### Screening films with (110) faces by ionisation energy

Among 11 films with (110) faces, which one reaches an ionisation energy of 5.1 eV, within 0.1 eV? Calculations with PBE in SIESTA 5.4.2 go through them one at a time. Earlier calculations already give the band gap of each candidate:

```
candidate       crystal structure                    film  band gap (eV)
TiSnSe4(110)                 Imma                   5.3 Å           0.31
GeSn(110)             zinc blende         6.6 Å, H-capped           1.00
Na2Li4Te3(110)                  –  8 Å, Li at the surface           2.04
Nb2O5(110)                   C2/m                   3.7 Å           2.38
Sc2Si2O7(110)                C2/m                  15.4 Å           3.92
V2Cd2O7(110)                 C2/m                  16.6 Å           2.54
Na2Se(110)           antifluorite                  14.5 Å           2.00
Ba2YTaO6(110)               Fm-3m                  12.0 Å           2.71
SrCaPBr(110)               P4/mmm                   9.2 Å           0.75
Cs2ScInF6(110)              Fm-3m                  10.0 Å           3.19
GaCuS2(110)                 I-42d                   3.8 Å           2.40
```

For films with (110) faces, earlier data suggest the band gap and the ionisation energy mostly rise together: a larger band gap usually means a higher ionisation energy. This steers the search.

The search opens with SrCaPBr(110), and the result is 2.8 eV. Below target. Next is Ba2YTaO6(110), chosen for its larger band gap (2.71 eV), and it gives 4.9 eV. Using a linear estimate, a band gap of about 2.90 eV should hit the target. The best match left is Cs2ScInF6(110), with 3.19 eV, and its result is 5.1 eV. This crystal fits the target, and the search ends here.